I searched for the share of Se replaced by S at which the Debye temperature of ZnSe (zinc blende) is 325.9 K, give or take 4.0 K, using PET-OMAD-S in UPET. Only 0, 25, 50, 75 and 100 % are available as settings for these runs.

At 0 %, the first result was 269.7 K. Because the starting run was at the edge of the settings and fell short, the candidates narrowed to one side. Running 25 % gave 286.0 K. A linear estimate from the last two runs gives about 86 %. Running at 75 %, the nearest setting available, gave 326.4 K. With that, the target of 325.9 K is met within the tolerance, and the search is done.

For reference, here are all of these runs in a table, in the order they were done.

\begin{tabular}{lr}
\hline
share replaced (\%) & elastic Debye temperature (K) \\
\hline
0 & 269.7 \\
25 & 286.0 \\
75 & 326.4 \\
\hline
\end{tabular}